## How I picked one of the single layers for its electron affinity

I searched 13 single layers for an electron affinity of 2.345 eV, with a tolerance of 0.070 eV, calculating one candidate at a time with PBE+D3(BJ) in GPAW. The table below lists the band gap of every candidate, as known from earlier calculations.

| candidate | band gap (eV) |
|---|---|
| NaNbCl6 | 2.297 |
| HfCdCl6 | 3.703 |
| Zr2Hf3S10 | 1.120 |
| Hf3TiSe7S | 0.377 |
| TeI | 0.814 |
| ZrHf3N4Cl4 | 2.225 |
| InBrO | 2.409 |
| NiO2 | 1.313 |
| Sc2CdSe4 | 1.303 |
| CdGeI6 | 0.344 |
| ZrSn3S8 | 0.757 |
| Ga5In3Se8 | 1.756 |
| SbPO4 | 4.386 |

I chose the next candidate using a trend from earlier results: for single layers, a larger band gap mostly means a smaller electron affinity.

I began with Sc2CdSe4. Its electron affinity comes out at 4.119 eV.

With the value too high, the next candidate is HfCdCl6, with a larger band gap (3.703 eV). It yields 4.261 eV.

That result for HfCdCl6 goes against the trend, so the band gap alone doesn't decide it. I continued from this point. Since the value is too high, the next choice is SbPO4, whose band gap is larger at 4.386 eV. The result is 2.311 eV.

This crystal is the one I was searching for.